# Screening crystals of space group I-42d for a target shear modulus

Which of 11 crystals of space group I-42d has a shear modulus of 36.2 GPa, within 2.0 GPa? Candidates are calculated one at a time with PBEsol in VASP 6.6.1. Each candidate's mean nearest-neighbour distance, as obtained in earlier calculations, is given here.

| candidate | mean nearest-neighbour distance (Å) |
|---|---|
| TiZnN2 | 1.95 |
| InCuSe2 | 2.45 |
| CuBSe2 | 2.15 |
| TlCuSe2 | 2.47 |
| LiAlTe2 | 2.65 |
| LiYS2 | 2.50 |
| ZnSnSb2 | 2.68 |
| SiS2 | 2.14 |
| Mg2GeO4 | 1.82 |
| AlCuSe2 | 2.40 |
| GaCuSe2 | 2.40 |

Within crystals of space group I-42d, candidates with a larger mean nearest-neighbour distance have mostly shown a lower shear modulus in earlier results, which directs the selection. The first candidate is ZnSnSb2, with a shear modulus of 23.7 GPa. To raise the result, TlCuSe2 is tried, with a smaller mean nearest-neighbour distance of 2.47 Å. It gives 18.9 GPa. For TlCuSe2, the result moved the wrong way despite its mean nearest-neighbour distance, so the rule of thumb is not exact. The search goes on. Since the value is too low, the next candidate is SiS2, whose mean nearest-neighbour distance is smaller (2.14 Å). Result: 19.4 GPa. Next, with a smaller mean nearest-neighbour distance: Mg2GeO4 (1.82 Å), giving 34.8 GPa. With this crystal the target 36.2 GPa is met, and the search ends after four runs.